## Finding the share of Ag replaced by Ni that gives Al3Ag2 (P-3m1) the wanted lattice parameter a

This memo describes a search for the share of Ag replaced by Ni at which Al3Ag2 (P-3m1) has a lattice parameter a of 4.092 Å, within 0.020 Å. Each run is a calculation with r2SCAN in the unnamed plane-wave code. Only the settings 0, 25, 50, 75 and 100 % can be used for the calculations.

We start at 0 %, which gives 4.353 Å.

The starting setting sat at the edge of what is available, and the value it produced is too high. That leaves only settings on one side. Running 50 % next gives 4.184 Å.

A straight line through the last two runs reaches the target at about 77 %. The nearest available setting is 75 %, which gives 4.097 Å.

That is within the accepted range of the target, so the search finishes here.